Which of 11 films that contain strontium has a surface energy of 0.45 J/m², within 0.03 J/m²? We answer this by calculating the surface energy with SevenNet-0 in SevenNet, one candidate after the other.

Earlier calculations have already provided the mean nearest-neighbour distance of these candidates. They are listed here.

```
candidate          crystal structure    film  mean nearest-neighbour distance (Å)
Sr3SiO(001)                     Pnma   7.0 Å                               2.6241
SrF2(110)                   fluorite   4.1 Å                               2.3780
NaSrP(10-10)                   P-62m   6.7 Å                               2.8909
Sr2HfTiO6(100)                  I4/m   8.4 Å                               2.0597
Sr2TiO4(100)                  I4/mmm   5.8 Å                               2.1022
Sr2ZrTiO6(100)                  I4/m  11.2 Å                               2.0676
Sr2ZnCu2S2O2(100)             I4/mmm   4.0 Å                               2.2300
Sr3CrN3(0001)                 P6_3/m  13.1 Å                               2.1127
Sr2SO(11-20)                    R-3m   7.8 Å                               2.5095
SrCa3(111)                Cu3Au type   9.7 Å                               3.9274
SrCaTeS(11-20)                   R3m   4.4 Å                               2.7975
```

Earlier results for films that contain strontium show that those with a larger mean nearest-neighbour distance mostly have a lower surface energy. This guides which candidate to try next. First up is Sr2HfTiO6(100), with a result of 1.04 J/m². That is too high, so the next candidate has a larger mean nearest-neighbour distance: NaSrP(10-10), with 2.8909 Å. It gives 0.58 J/m². The target lies below this result, so the search continues with SrCa3(111), which has a larger mean nearest-neighbour distance of 3.9274 Å. It yields 0.20 J/m². For a target of 0.45 J/m², the results so far and the search rule place the required mean nearest-neighbour distance between 2.8909 Å and 3.9274 Å. None of the candidates not yet tried has a mean nearest-neighbour distance in that window, so the search ends without a match after three runs. The best result was 0.58 J/m², found for NaSrP(10-10).